Among 13 crystals that contain zirconium, we look for one with a formation energy of -0.7633 eV/atom ± 0.1000 eV/atom. Candidates are calculated one by one with PBEsol in Quantum ESPRESSO. Already known for every candidate is its mean atomic mass:

| candidate | mean atomic mass (u) |
|---|---|
| ZrFe2 (cubic Laves) | 67.64 |
| ZrTi3V2N6 (Pmm2) | 35.06 |
| ZrHf2GeO8 (I-42m) | 54.07 |
| Zr2HfGeO8 (P-4m2) | 46.80 |
| Y2ZrPbO6 (R32) | 57.22 |
| ZrNb2C3 (P-3m1) | 52.18 |
| ZrNiSiGe (Pmn2_1) | 62.66 |
| Zr3HfO8 (C2/m) | 48.35 |
| ZrPdSi (Pnma) | 75.24 |
| Zr2HfTiN2 (Amm2) | 72.80 |
| BaZrGe2O7 (Imma) | 44.16 |
| ZrTiPd2Sn2 (P-4m2) | 98.23 |
| Sc2ZrAs2S2 (Pmmm) | 56.44 |

The choice uses a trend from earlier results for crystals that contain zirconium: where the mean atomic mass is higher, the formation energy is mostly higher.

The search starts with ZrPdSi, which gives -1.0867 eV/atom. Too low, so next a crystal with a higher mean atomic mass: ZrTiPd2Sn2, at 98.23 u. It gives -0.7272 eV/atom. With this result the target -0.7633 eV/atom is met, and this crystal is the answer.